A survey of crystals of three elements for a chosen minimum direct gap

To find which of 11 crystals of three elements reaches a minimum direct gap of 1.023 eV within 0.200 eV, the candidates are calculated one after another with Quantum ESPRESSO 7.5 at the PBE+D3 level. The structures had been optimised beforehand with PBEsol, a different method from that of the present calculations. Listed below is the known mean atomic mass of each candidate crystal.

```json
[
  {"candidate": "CsCuO2 (Cmcm)", "mean atomic mass (u)": 57.1},
  {"candidate": "Ga3As2P (I-4m2)", "mean atomic mass (u)": 65.0},
  {"candidate": "Si3GeO8 (Cmmm)", "mean atomic mass (u)": 23.7},
  {"candidate": "Cd5SeS4 (R3m)", "mean atomic mass (u)": 76.9},
  {"candidate": "LaTeF (P4/nmm)", "mean atomic mass (u)": 95.2},
  {"candidate": "Mg2SiO4 (Pnma)", "mean atomic mass (u)": 20.1},
  {"candidate": "In5As2P3 (R3m)", "mean atomic mass (u)": 81.7},
  {"candidate": "Cu3BiS3 (R-3)", "mean atomic mass (u)": 70.8},
  {"candidate": "MgAl2O4 (spinel)", "mean atomic mass (u)": 20.3},
  {"candidate": "ZnSnO3 (C2/m)", "mean atomic mass (u)": 46.4},
  {"candidate": "AlAuO2 (P6_3/mmc)", "mean atomic mass (u)": 64.0}
]
```

Since earlier results for crystals of three elements show that those with a higher mean atomic mass mostly have a smaller minimum direct gap, the mean atomic mass of each candidate offered a guide to where its minimum direct gap would lie.

The first candidate is Si3GeO8, whose minimum direct gap comes out as 3.941 eV. Because the last value is too high, AlAuO2 is chosen next for its higher mean atomic mass of 64.0 u, yielding 1.863 eV. Joining the last two results by a straight line suggests a mean atomic mass near 80.3 u. The nearest remaining candidate is In5As2P3, with 81.7 u, for which the result is 0.148 eV. Drawing a straight line through the two most recent results places the target at a mean atomic mass of roughly 72.7 u, which leads to Cu3BiS3 (70.8 u) and a result of 0.702 eV. On a linear estimate from the two latest results, the target corresponds to a mean atomic mass of roughly 64.5 u, so Ga3As2P (65.0 u), the closest of those left, is calculated next and yields 0.904 eV. This crystal is therefore the one that was sought, and the search ended there.